Choosing the biaxial strain in the (001) plane that gives Mn4Cu4As3P (Amm2) a wanted volume per atom

This search concerns Mn4Cu4As3P (Amm2) and its volume per atom. The target is 13.01 Å³, with a tolerance of 0.04 Å³. The setting to vary is the biaxial strain in the (001) plane, and the runs use PBEsol in VASP. The available settings are limited to -2, -1, 0, +1 and +2 %.

The first run is at -1 %. It gives 12.62 Å³.

The current value is too low. From physics, stretching a crystal usually gives it more volume. The search therefore moves to +1 %. This run gives 13.00 Å³.

This value is close enough to 13.01 Å³. The search ends after two runs.